The aim is to find which of 15 crystals of space group P4/nmm has a maximum zone-centre phonon frequency without LO shift of 351.20 cm⁻¹, within 20.00 cm⁻¹. The maximum zone-centre phonon frequency without LO shift is calculated for one candidate at a time, with PET-OMat-S in UPET.

Earlier calculations provide the volume per atom of the candidates. The following table summarises them.

\begin{tabular}{lr}
\hline
candidate & volume per atom (Å³) \\
\hline
CaMnPb & 26.23 \\
MgMnSb2 & 22.09 \\
LiMgSb & 21.60 \\
TiTaCu & 15.73 \\
CuAuAs & 17.24 \\
SrTiBePb2 & 24.89 \\
TaRuN & 12.18 \\
CaHfN2 & 15.91 \\
LiMgAs & 17.62 \\
TaNbN & 13.36 \\
TiAg & 17.48 \\
MoSiGe & 14.49 \\
InAgSe2 & 23.27 \\
LiMgBi & 23.49 \\
SrAgOF & 15.99 \\
\hline
\end{tabular}

The choice of candidates rests on earlier results for crystals of space group P4/nmm. In these, the maximum zone-centre phonon frequency without LO shift is mostly lower where the volume per atom is larger.

1. The first calculation is for LiMgBi. It yields a maximum zone-centre phonon frequency without LO shift of 318.38 cm⁻¹.
2. Being below the target, this calls for a candidate with a smaller volume per atom. MgMnSb2, at 22.09 Å³, gives 199.32 cm⁻¹.
3. The result for MgMnSb2 runs against the expected trend. Thus the volume per atom is not the only factor. A result that is too low calls for a smaller volume per atom. The candidate LiMgAs has 17.62 Å³. It yields 411.29 cm⁻¹.
4. Since the result is too high, LiMgSb is chosen next for its larger volume per atom of 21.60 Å³. It yields 350.25 cm⁻¹.

This crystal is therefore the one that was sought.